**MgSiO3 (R-3) and its minimum direct gap: a scan of pressure**

The minimum direct gap of MgSiO3 (R-3) is calculated at several values of pressure with BLYP in SIESTA, until it reaches 6.54 eV to within 0.03 eV. Structural relaxation was carried out separately, with PBEsol, before these values were calculated. Results can only be obtained for 0, 3, 6, 9 and 12 GPa.

Starting at 0 GPa, the result is 6.38 eV.

With the first result too low at an end of the range, only one side of the settings was left to try. Setting 3 GPa came next and yielded 6.55 eV.

As this is within the tolerance around the target, the search ends.